## Screening crystals of four elements for a target minimum direct gap

Which of 13 crystals of four elements has a minimum direct gap of 0.428 eV, within 0.030 eV? We calculate the minimum direct gap for one candidate at a time with PBE+D3 in GPAW 26.7.0. The following table gives the known formation energy of the candidates. All values are from earlier calculations.

\begin{tabular}{lrr}
\hline
candidate & structure & formation energy (eV/atom) \\
\hline
MgZnPI & P3m1 & -0.51 \\
Zn2CdHgS4 & P3m1 & -0.65 \\
Ca2CdHgS4 & P3m1 & -1.19 \\
Al4SbAs2P & Pm & -0.41 \\
AlGa2InAs4 & Pm & -0.35 \\
Be2CdHgS4 & P3m1 & -0.66 \\
GaBPN & R3m & -0.46 \\
GaInSeS & P-6m2 & -0.59 \\
Ga4SbAs2P & I-42m & -0.31 \\
GaInSeS & R3m & -0.61 \\
GaInSeS & P3m1 & -0.60 \\
AlBPN & R3m & -0.79 \\
MgZnAsI & P3m1 & -0.47 \\
\hline
\end{tabular}

The search relies on a rule for crystals of four elements. From earlier results, those with a higher formation energy mostly show a smaller minimum direct gap. First we calculate Ca2CdHgS4. The minimum direct gap is 0.993 eV. Above the target, so we move to a higher formation energy. AlBPN has −0.79 eV/atom and gives 1.651 eV. Against the rule of thumb, AlBPN moved away from the target. Other factors than formation energy matter too. We go on. Since the value lies above the target, we turn to AlGa2InAs4, whose formation energy is higher at −0.35 eV/atom. It gives 0.404 eV. The search is complete. This is the crystal it was looking for.